**Control of the Young's modulus of ZnS (zinc blende) by way of the share of Zn replaced by Be**

At which share of Zn replaced by Be does the Young's modulus of ZnS (zinc blende) reach 116.2 GPa, within 4.0 GPa? Calculations with PBEsol in VASP are used to find out. Runs can be performed at 0, 25, 50, 75 and 100 % and at no other settings.

Run one is made at 25 % and gives 104.5 GPa. The value is below the target, but the direction of change is not yet known. At 75 %, a second run gives 136.4 GPa. The last two runs, joined by a straight line, meet the target near 43 %. Of the available settings, 50 % is closest. It gives 118.8 GPa. This is within the tolerance, and the search ends.